**Finding a crystal with a given Debye temperature among crystals that contain mercury**

The goal is a Debye temperature of 141.22 K, within 4.00 K. The candidates are 8 crystals that contain mercury. We compute them one by one using LDA in the unnamed code. Here is the volume per atom of each candidate. We know these from earlier calculations.

```
candidate        structure  volume per atom (Å³)
Hg3TeS2             I4/mmm                 22.12
HgTe           zinc blende                 33.31
Mg2ZnCd2HgTe6           C2                 31.67
Mg2HgSeS2               Cm                 23.75
Hg6TeSe3S2            P3m1                 27.58
ZnHg2Te3              Imm2                 31.01
Zn2HgSeS2               Cm                 21.33
NiCu2Hg             P4/mmm                 12.65
```

Here is a rule of thumb for crystals that contain mercury. When the volume per atom is larger, the Debye temperature is mostly lower. Earlier results support this, and we use it to choose.

1. We calculate Hg3TeS2 first and get 187.94 K.
2. The value is above the target. Next comes a crystal with a larger volume per atom: Hg6TeSe3S2, at 27.58 Å³. Its result is 147.99 K.
3. Too high. We move to ZnHg2Te3, whose volume per atom is larger at 31.01 Å³. That gives 163.78 K.
4. With ZnHg2Te3, we got further from the target. The rule of thumb did not hold here. The volume per atom clearly is not the whole story. With the value too high, HgTe is chosen next for its larger volume per atom of 33.31 Å³. Its result is 140.37 K.

This is close enough to 141.22 K. So this crystal is the one we wanted.